We look for the pressure that brings the lattice parameter c of MgTe (wurtzite) to 7.3134 Å, allowing a tolerance of 0.0200 Å. The calculations use PBE in VASP 6.6.1. Since calculations could be done at 0, 1.5, 3 and 6 GPa only, the question must be answered among these values.

The first run, at 6 GPa, gives 7.1698 Å. Because pressure usually shortens the lattice parameters and the current value is too low, the search moves to 3 GPa. The result there is 7.3116 Å. This is within the tolerance, so the search ends here.